## Finding the biaxial strain in the (0001) plane that gives ZnTe (wurtzite) the wanted minimum direct gap

I want to find the biaxial strain in the (0001) plane at which ZnTe (wurtzite) has a minimum direct gap of 1.254 eV, to within 0.009 eV. The runs use PBEsol in Quantum ESPRESSO. The setup allows runs at -1.2, 0, +1.2 and +2.4 %, with no settings in between or beyond these.

I start at 0 %, which gives 1.285 eV.

This is above the target. To see how the value responds, I run at −1.2 % as well and get 1.294 eV.

That moved away from the target. Going the other way, to +1.2 %, gives 1.252 eV.

That is close enough to the target of 1.254 eV, and the search stops after three runs.

To reach exactly 1.254 eV, the interpolation between runs suggests about +1.13 %.